Target: a maximum zone-centre phonon frequency without LO shift of 409.95 cm⁻¹ (within 1.00 cm⁻¹) for MoSeS (single layer). The biaxial strain in its plane is varied and each setting is calculated with r2SCAN in VASP. Calculations are available only at -3, -1.5, 0, +1.5 and +3 %.

A first calculation at 0 % yields 425.89 cm⁻¹. The value lies above the target, and a probe at +1.5 % follows to find the direction. It returns 419.43 cm⁻¹. A linear estimate through the last two points gives about +3.7 %, so the next run is at +3 %. It yields 410.50 cm⁻¹. This value is close enough to 409.95 cm⁻¹, so no further runs are needed. Total: three runs.